### Using the biaxial strain in the (0001) plane to bring the band gap of HfSiC2 (P3m1) to a chosen value

We used GPAW 26.7.0 with PBEsol to work out which biaxial strain in the (0001) plane gave HfSiC2 (P3m1) a band gap of 1.16 eV, allowing 0.03 eV either way. Only the settings -1.6, -0.8, 0, +0.8 and +1.6 % are admissible for the calculations.

We opened with a run at −1.6 %. It returned 0.86 eV.

That first run, at the outermost setting, gave a value that was too low. Nothing lay past it, so we went the other way to −0.8 %, and the result was 1.00 eV.

We drew a straight line through the last two points, which hit the target near +0.11 %. We ran at 0 %, the closest setting we had, and got 1.15 eV.

This result was close enough to the target of 1.16 eV, and the search ended after three runs.